# Tuning the lattice parameter a of Y2GaInSe6 (P-6m2) by pressure

The question is at which pressure the lattice parameter a of Y2GaInSe6 (P-6m2) comes to 4.3018 Å to within 0.0050 Å. It is answered by calculations with PBEsol in GPAW. Only the settings 0, 2, 4 and 6 GPa are available for the calculations.

At 4 GPa the first result is 4.3333 Å.

At this stage the result is too high, and pressure usually shortens the lattice parameters. Setting 6 GPa is therefore run next. It gives 4.3010 Å.

With this result inside the tolerance, the search is concluded.